This experiment searches 8 silicon vacancies in crystals that contain carbon for a defect formation energy of 5.321 eV, allowing 0.200 eV either way. Each candidate is calculated separately with PBE, using GPAW. The table below summarises the maximum shift of a host atom for each candidate, taken from earlier calculations.

\begin{tabular}{lrrr}
\hline
candidate & crystal structure & defect & max. shift of a host atom (Å) \\
\hline
SiGePbC & R3m & Si vacancy, cell of 27 atoms & 2.359 \\
Si5Ge2C3 & Cm & Si vacancy (site 5 of 5), cell of 29 atoms & 1.830 \\
Si4SnC5 & P3m1 & Si vacancy (site 4 of 4), cell of 29 atoms & 0.291 \\
SiC & Cm & Si vacancy (site 5 of 5), cell of 29 atoms & 0.785 \\
Si3C & P-4m2 & Si vacancy (next to 2 C), cell of 31 atoms & 0.508 \\
Si3GePb3C5 & P3m1 & Si vacancy (site 3 of 3), cell of 35 atoms & 0.590 \\
Si5C & C2/m & Si vacancy (site 4 of 5), cell of 23 atoms & 1.607 \\
TaSiC2 & P3m1 & Si vacancy (site 1 of 3), cell of 35 atoms & 0.430 \\
\hline
\end{tabular}

In earlier results for silicon vacancies in crystals that contain carbon, those with a larger maximum shift of a host atom mostly had a lower defect formation energy. This trend is used to decide which candidate to try next.

1. Starting with the Si vacancy in SiGePbC, the calculated defect formation energy is 0.899 eV.
2. The value is too low, so the search turns to a smaller maximum shift of a host atom: the Si vacancy in SiC, at 0.785 Å, gives 1.419 eV.
3. The result lies below the target, which points to a smaller maximum shift of a host atom. The next candidate is the Si vacancy in TaSiC2, with 0.430 Å, and it gives 3.348 eV.
4. The value is too low. We move to a smaller maximum shift of a host atom and take the Si vacancy in Si4SnC5 (0.291 Å), which gives 7.273 eV.

The search is concluded at this step. Given the rule that guided it and the values obtained, the maximum shift of a host atom sought lies between 0.291 Å and 0.430 Å. Among the candidates that have not been tried, there is none in this range. For comparison, the closest result was that of the Si vacancy in Si4SnC5, at 7.273 eV, after four runs in total.